# Selection of a crystal with a given minimum direct gap from crystals of space group R3m

Which of 11 crystals of space group R3m has a minimum direct gap of 0.83 eV, within 0.20 eV? The minimum direct gap is calculated with HSEsol in the unnamed plane-wave code, one candidate at a time. The geometries used here had been relaxed with PBEsol.

The mean atomic mass of each candidate is already known and is listed below.

```
candidate    mean atomic mass (u)
Al4SbAsP2                   45.82
GeSnSeS                     75.59
In5As3P2                    86.08
GaBAs2                      57.59
TiSiC2                      24.99
Ga2In3As2P3                 72.67
Al3In2Sb5                   91.94
Hf3CO8                      56.29
Mg2Zn2CdS5                  45.21
Si3Ge                       39.22
K2BrClO6                    28.95
```

Earlier results for crystals of space group R3m show that a higher mean atomic mass mostly goes with a smaller minimum direct gap. This is used to guide the choice of candidates.

1. For GaBAs2, the first candidate, a minimum direct gap of 1.06 eV is calculated.
2. As the value lies above the target, Ga2In3As2P3 is selected, having a higher mean atomic mass of 72.67 u. It gives 0.82 eV.

This is the crystal that was sought, and the search ends after two runs.